The search concerns CaC2 (I4/mmm): which thickness of a film with (001) faces gives an electron affinity of 4.5 eV, within 0.1 eV? It is carried out with r2SCAN in the unnamed code. Runs can be performed at the following settings only: 6.3, 9.5, 12.7 and 15.8 Å.

The first run is made at 6.3 Å. Result: 3.6 eV. An extreme setting was used first and produced a result below the target. Only one side of the range is left to search. 9.5 Å gave 4.2 eV. Progress was made in the right direction, but more is needed. A run at 12.7 Å gives 4.3 eV. The last step went the right way, but not far enough. Further on, 15.8 Å gives 4.5 eV. This is close enough to the target. The search was completed in four runs.